The task is set for TiN (rock salt). At which pressure does its mean nearest-neighbour distance come to 2.090 Å, within 0.001 Å? Calculations with PBEsol in VASP 6.6.1 are used to answer this. Only the settings 0, 3, 6 and 12 GPa are available for runs.

At 0 GPa, a first value of 2.103 Å is obtained.

The present value is too high. The side to search is set by a known relation: pressure usually brings the atoms closer together. Accordingly 3 GPa is used. It yields 2.096 Å.

The last two runs are joined by a straight line. It meets the target at about 5.6 GPa. At 6 GPa, the nearest setting, 2.090 Å is found.

The result is close enough to 2.090 Å, and the search is complete.